### On locating a prescribed longitudinal speed of sound among crystals that contain sulfur

It is asked which of 13 crystals that contain sulfur has a longitudinal speed of sound of 5.048 km/s, within 0.100 km/s. The longitudinal speed of sound is calculated with PET-OMat-S in UPET 0.3.1 for one candidate at a time.

The following table gives the mean atomic mass of the candidates, which is available before any calculation is made.

```
candidate,structure,mean atomic mass (u)
MgMnS2,P-4m2,36
CdHgS2,R3m,94
Mg3Zn3Cd2S8,Cmm2,47
Cd6Te3SeS2,P31m,100
BaLaNi2S6,Fm-3m,59
MgAg2HgAs2S6,P1,65
Zn2HgTe2S,P3m1,103
Cd5Hg2TeS6,R3m,92
MgCdSnS3,P3m1,59
Fe4TeS7,R3,48
Cd4TeS3,Pmm2,84
Rb4MoSe3S,R3m,79
BaCu2S3,Cmcm,60
```

The selection makes use of the observation, from earlier results for crystals that contain sulfur, that a higher mean atomic mass is mostly accompanied by a lower longitudinal speed of sound.

1. For the first candidate, Rb4MoSe3S, the calculation gives 2.418 km/s.
2. A crystal with a lower mean atomic mass is needed because the last value is too low. The choice falls on MgMnS2 (mean atomic mass 36 u), which gives 5.592 km/s.
3. A straight line through the last two points meets the target at a mean atomic mass of about 43 u. The candidate nearest to this among those left is Mg3Zn3Cd2S8 (47 u), which gives 5.102 km/s.

This crystal meets the target of 5.048 km/s within the tolerance and is thus the one that was sought. The search required three runs.